Among 15 films with (110) faces, one with an electron affinity of 3.73 eV within 0.10 eV is sought. Candidates are calculated one after the other with PBE0@PBE using GPAW. The calculations were performed on crystal structures that had first been relaxed with PBE. The band gap of each candidate is known from earlier calculations and is listed in the following table.

<table>
<tr><th>candidate</th><th>crystal structure</th><th>film</th><th>band gap (eV)</th></tr>
<tr><td>NaH(110)</td><td>rock salt</td><td>6.8 Å</td><td>4.558</td></tr>
<tr><td>SiC(110)</td><td>zinc blende</td><td>7.8 Å, H-capped</td><td>3.690</td></tr>
<tr><td>Rb2K3Cl5(110)</td><td>–</td><td>11 Å, Rb at the surface</td><td>6.227</td></tr>
<tr><td>Zn3SO2(110)</td><td>Cmc2_1</td><td>10.4 Å</td><td>3.795</td></tr>
<tr><td>CdTe(110)</td><td>zinc blende</td><td>11.7 Å</td><td>2.572</td></tr>
<tr><td>Mg2SO(110)</td><td>P4/mmm</td><td>19.4 Å</td><td>5.100</td></tr>
<tr><td>SnS2(110)</td><td>I-42d</td><td>6.5 Å</td><td>3.427</td></tr>
<tr><td>SiO2(110)</td><td>I-42d</td><td>12.5 Å</td><td>6.344</td></tr>
<tr><td>SrCa2F6(110)</td><td>–</td><td>10 Å, F at the surface</td><td>9.242</td></tr>
<tr><td>PbTe(110)</td><td>rock salt</td><td>11.6 Å</td><td>1.301</td></tr>
<tr><td>CaO(110)</td><td>rock salt</td><td>6.8 Å</td><td>4.378</td></tr>
<tr><td>SnS(110)</td><td>Pnma</td><td>3.8 Å</td><td>2.262</td></tr>
<tr><td>LaNO4(110)</td><td>I4_1/amd</td><td>5.0 Å</td><td>5.649</td></tr>
<tr><td>AlN(110)</td><td>zinc blende</td><td>12.4 Å</td><td>4.663</td></tr>
<tr><td>SiGe(110)</td><td>zinc blende</td><td>11.9 Å, H-capped</td><td>2.333</td></tr>
</table>

The choice of candidates draws on earlier results for films with (110) faces, which indicate that a larger band gap mostly goes together with a smaller electron affinity. Starting with SrCa2F6(110), the calculated electron affinity is 0.83 eV. This value is too low, so a crystal with a smaller band gap is considered next: AlN(110), whose band gap is 4.663 eV. It gives 2.35 eV. To raise the result, a candidate with a smaller band gap is selected, namely SiGe(110) (2.333 eV). It yields 2.88 eV. The result is below the target, which points to a crystal with a smaller band gap. For PbTe(110), with a band gap of 1.301 eV, the value obtained is 3.87 eV. A linear estimate from the last two results puts the target near a band gap of 1.447 eV. The closest remaining candidate is SnS(110) (2.262 eV), which yields 3.75 eV. This crystal is therefore the one that was sought, and the search ends after five runs.